The task is to find the strain along [0001] under uniaxial stress at which Cu (hcp) has a density of 9.02 g/cm³, give or take 0.01 g/cm³. We use EAM in LAMMPS 22 Jul 2025 and try one setting after another. Only -1.6, -0.8, 0, +0.8 and +1.6 % are available as settings for the runs, and any answer must be chosen from among them.

We begin with a first run at 0 %, which gives 8.96 g/cm³. Since the result so far is too low and since stretching a crystal usually lowers its density, the sensible next step is -0.8 %. Running it gives 8.99 g/cm³. If we draw a straight line through the two most recent results, it meets the target near -1.60 %. We therefore run at -1.6 %, the closest available setting, and get 9.02 g/cm³. The result lies within the tolerance, which means the search is finished. Reaching 9.02 g/cm³ took three runs.